Here the question is which of 12 films with (11-20) faces reaches a surface energy of 2.7 J/m², give or take 0.1 J/m². The surface energy is computed for one candidate at a time, with PBE in the unnamed plane-wave code.

The table below gives the mean nearest-neighbour distance for each candidate, taken from earlier calculations.

\begin{tabular}{lrrr}
\hline
candidate & crystal structure & film & mean nearest-neighbour distance (Å) \\
\hline
Cd3TeS2(11-20) & P-3m1 & 6.0 Å & 2.7540 \\
Ge2PbC(11-20) & P-6m2 & 3.9 Å & 2.1145 \\
InN(11-20) & wurtzite & 10.7 Å & 2.1405 \\
GaAlSb2(11-20) & R3m & 13.2 Å & 2.6800 \\
In2BSb2P(11-20) & P3m1 & 4.2 Å & 2.3781 \\
Al2BiAs(11-20) & P3m1 & 6.4 Å & 2.5396 \\
CuPt(11-20) & R-3m & 8.2 Å & 2.6111 \\
Pb4SeS3(11-20) & R-3m & 8.6 Å & 2.7738 \\
FePd(11-20) & R-3m & 8.2 Å & 2.5605 \\
Ti2AlC(11-20) & P6\_3/mmc & 4.6 Å & 2.2180 \\
TiWCN(11-20) & P3m1 & 7.3 Å & 2.0743 \\
TaW2N3(11-20) & P-6m2 & 4.4 Å & 2.1110 \\
\hline
\end{tabular}

We can use a trend from earlier results for films with (11-20) faces: those with a larger mean nearest-neighbour distance mostly show a lower surface energy. In2BSb2P(11-20) is the first candidate. Its result is 0.2 J/m². This is too low, so we move to a crystal with a smaller mean nearest-neighbour distance: TiWCN(11-20), with 2.0743 Å. It gives 3.0 J/m². From a straight line through the two most recent results, the target corresponds to a mean nearest-neighbour distance of about 2.1069 Å. The closest remaining crystal is TaW2N3(11-20) (2.1110 Å), with a result of 2.2 J/m². The outcome of this search is negative. Based on the results in hand and on the rule that steered the choice of candidates, we expected the right crystal to have a mean nearest-neighbour distance somewhere between 2.0743 Å and 2.1110 Å. The remaining candidates all lie outside that range, so no further run was set up. Of the crystals computed, TiWCN(11-20) gave the nearest value, 3.0 J/m².